Tuning the volume per atom of NbP (I4_1md) by biaxial strain in the (100) plane

This search seeks the biaxial strain in the (100) plane for which NbP (I4_1md) has a volume per atom of 15.266 Å³, with a tolerance of 0.020 Å³. Each run is a PBEsol calculation performed in GPAW. Within this study, a crystal can be evaluated at -2.4, -1.6, -0.8 and 0 % only.

The first run, at -0.8 %, gives 15.402 Å³. The result up to this point is too high. Given that stretching a crystal usually gives it more volume, the setting -1.6 % is examined next. It gives 15.268 Å³. The result lies within the tolerance, so the search is concluded.